Finding the biaxial strain in the (001) plane that gives SrWO4 (I4_1/a) a chosen band gap

We want to find the biaxial strain in the (001) plane at which the band gap of SrWO4 (I4_1/a) comes to 4.377 eV, to within 0.006 eV, and use WC calculations in SIESTA for this purpose. The atomic positions and cell shapes had already been relaxed with r2SCAN before the present calculations. Runs exist for -4.5, -3, -1.5 and 0 % and for no other settings, so the question has to be answered on this grid.

The search begins at 0 %, where the value is 4.304 eV.
Since the first run, made at the end of the range, gave a value that was too low, every setting that could raise it lies on the same side. We take -1.5 % next and find 4.332 eV.
A straight line through the last two runs reaches the target at about -3.9 %. The nearest setting available is -4.5 %, which gives 4.432 eV.
Drawing a straight line through the last two results, we expect the target near -2.8 %. We run the closest available setting, -3 %, and obtain 4.375 eV.
With this value inside the tolerance, the search is complete after four runs.